It is asked which of 9 crystals of two elements has a Debye temperature of 347.2 K, within 30.0 K. The Debye temperature is calculated with vdW-DF-cx in VASP for one candidate at a time.

For all candidates the mean atomic mass is known in advance. The values are given in the following table.

```
candidate            mean atomic mass (u)
SnC7 (P-43m)                        25.35
LaAl2 (cubic Laves)                 64.29
GaAs (zinc blende)                  72.32
VC (rock salt)                      31.48
MoSb (CsCl type)                   108.86
NaIn3 (Cu3Au type)                  91.86
GaP (zinc blende)                   50.35
GaN (zinc blende)                   41.87
GaSb (zinc blende)                  95.74
```

For crystals of two elements, a higher mean atomic mass has mostly been found to go with a lower Debye temperature in earlier results, and the choice of the next candidate is guided accordingly.

The calculation is first performed for SnC7, yielding a Debye temperature of 996.1 K. The value is too high. The next candidate is therefore GaSb, whose mean atomic mass is higher, at 95.74 u, and for which 247.9 K is obtained. If the last two results are joined by a straight line, the target corresponds to a mean atomic mass of about 86.40 u. Among the remaining crystals, NaIn3, at 91.86 u, lies nearest. It yields 170.3 K. The result obtained for NaIn3 does not follow the expected trend and moves away from the target. Hence the mean atomic mass is not all that counts, and additional candidates are calculated. To raise the result, a crystal with a lower mean atomic mass is required, and GaAs, with 72.32 u, is selected. It gives 328.2 K. The result lies within the tolerance of the target, so this is the crystal that was looked for, and the search is concluded after four runs.